## Screening crystals of three elements for a chosen maximum zone-centre phonon frequency without LO shift

Target: a maximum zone-centre phonon frequency without LO shift of 477.00 cm⁻¹, with a tolerance of 10.00 cm⁻¹, from a pool of 10 crystals of three elements. We calculate candidates one by one with PBEsol+D3(BJ) in the unnamed code.

Here is the mean atomic mass of every candidate, which we know beforehand.

| candidate | mean atomic mass (u) |
|---|---|
| AlCuS2 (P6_3/mmc) | 39 |
| Mg2SiO4 (spinel) | 20 |
| Mg2SnO4 (spinel) | 33 |
| AlCuO2 (P6_3/mmc) | 31 |
| AlAuS2 (P6_3/mmc) | 72 |
| Mg2ZnO3 (P-3m1) | 27 |
| Sb2Te2S (R3m) | 106 |
| AlAgO2 (P6_3/mmc) | 42 |
| Mg2TiO4 (spinel) | 23 |
| KNbO3 (P4mm) | 36 |

For crystals of three elements, earlier results point to a pattern: when the mean atomic mass is higher, the maximum zone-centre phonon frequency without LO shift is mostly lower. We choose candidates with that in mind. Starting with Mg2TiO4, we get 782.39 cm⁻¹. Too high, which points to a higher mean atomic mass. AlAuS2, at 72 u, gives 522.38 cm⁻¹. That is too high, so the next pick has a higher mean atomic mass: Sb2Te2S, at 106 u. It gives 212.38 cm⁻¹. Look at the interval first. The rule and the results put the wanted mean atomic mass between 72 u and 106 u. Then look at what is still untried: none of it lands in that interval. That leaves AlAuS2 as the closest result, at 522.38 cm⁻¹, after three runs.